For Al3Cu3Ru4 (C2/m) I look for the biaxial strain in the (001) plane that brings the mean nearest-neighbour distance to 2.511 Å, give or take 0.001 Å, using PET-OMAD-S in UPET. The settings available to me are -1.5, 0, +1.5 and +3 %, and no others.

The first setting I try is +3 %. Result: 2.522 Å.

The value so far is too high. Since stretching a crystal usually moves its atoms apart, I moved to +1.5 %, which gives 2.511 Å. Close enough to 2.511 Å. I stop the search after two runs.